The goal is to find, among 11 crystals of space group P3m1, one with a maximum zone-centre phonon frequency without LO shift of 795.80 cm⁻¹ ± 6.00 cm⁻¹. Each candidate is calculated with MACE-MPA-0+D3(BJ) in MACE.

Known values of bulk modulus from earlier calculations are collected here for all candidates.

\begin{tabular}{lr}
\hline
candidate & bulk modulus (GPa) \\
\hline
Ga4Se3S & 37 \\
MgZnCdSe3 & 51 \\
Mg2Zn4Se5S & 60 \\
Ga2In2TeSe3 & 28 \\
ScGaIn2Sb4 & 46 \\
Ba2SrTi3O9 & 127 \\
AlIn2AsP2 & 75 \\
Sn2SeS3 & 38 \\
TiSnS4 & 46 \\
Zn3Hg3Te5Se & 47 \\
HfSeS & 36 \\
\hline
\end{tabular}

In earlier results for crystals of space group P3m1, the maximum zone-centre phonon frequency without LO shift is mostly higher where the bulk modulus is higher. The search relies on this within these crystals.

1. For Zn3Hg3Te5Se, the first candidate, the calculated maximum zone-centre phonon frequency without LO shift is 179.68 cm⁻¹.
2. That is too low, so a crystal with a higher bulk modulus comes next: AlIn2AsP2, with a bulk modulus of 75 GPa. It gives 372.85 cm⁻¹.
3. The result is below the target. We move to a higher bulk modulus and try Ba2SrTi3O9 (127 GPa), which gives 792.12 cm⁻¹.

The search therefore ends here, with this crystal as the one sought.